The mean nearest-neighbour distance of crystals that contain gadolinium: locating a chosen value

To find which of 8 crystals that contain gadolinium reaches a mean nearest-neighbour distance of 2.4176 Å within 0.0200 Å, calculations with PET-OMat-S+D3(BJ) in UPET 0.3.1 are made candidate by candidate. The following table gives the known mean atomic mass of each candidate.

| candidate | mean atomic mass (u) |
|---|---|
| GdScAlN3 (Imm2) | 45.20 |
| Gd2O3 (P-3m1) | 72.50 |
| Gd2O3 (P6/mmm) | 72.50 |
| Gd2SO2 (P-3m1) | 75.71 |
| LaGdO3 (P3m1) | 68.83 |
| RbGdS2 (R-3m) | 76.71 |
| LiGdSe2 (R-3m) | 80.53 |
| GdYO3 (P3m1) | 58.83 |

Since earlier results for crystals that contain gadolinium show a higher mean atomic mass mostly going with a larger mean nearest-neighbour distance, the candidates are chosen accordingly.

To begin with, LaGdO3 is calculated and yields 2.3508 Å. That is too low, so a crystal with a higher mean atomic mass comes next: Gd2O3 (P6/mmm), whose mean atomic mass is 72.50 u. It gives 2.3308 Å. Here the rule of thumb fails: Gd2O3 (P6/mmm) moved the result away from the target, and the mean atomic mass is clearly not all that counts. The search proceeds. Next, because the value is too low, comes RbGdS2, whose mean atomic mass of 76.71 u is higher. Its result is 2.9088 Å. Since the result is too high, the next candidate has a lower mean atomic mass. This is Gd2SO2, at 75.71 u, and it gives 2.4136 Å. The crystal thus meets the target within the tolerance, and the search ended.